The pressure that brings Sr2ZrTiO6 (I4/m) to a chosen lattice parameter c

This search looks for the pressure that gives Sr2ZrTiO6 (I4/m) a lattice parameter c of 8.0507 Å, within 0.0030 Å. Each run is a calculation with PBEsol in VASP. Runs were possible at a fixed set of values, namely 0, 1.5, 3 and 6 GPa.

We start at 0 GPa. The result is 8.0845 Å. A known effect guides the next step: pressure usually shortens the lattice parameters. The value so far is too high. So the search moves to 1.5 GPa. That run gives 8.0674 Å. Following a straight line through the last two points leads to about 3.0 GPa. The nearest setting on offer is 3 GPa, and it yields 8.0512 Å. This meets the target closely enough, and the search ends.